Pressure as a control parameter for the lattice parameter a of RuSi (CsCl type)

The lattice parameter a of RuSi (CsCl type) was calculated with SIESTA at the PW91 level for several values of the pressure, until a value of 2.9023 Å was reached within 0.0020 Å. The available settings are restricted to 0, 3, 6 and 12 GPa.

A first run at 3 GPa gave 2.9350 Å.

The value obtained so far was too high. Since pressure usually shortens the lattice parameters, the search moved to 12 GPa, which gave 2.9029 Å.

The condition is fulfilled at 12 GPa, where 2.9029 Å was found. In total, two runs were required.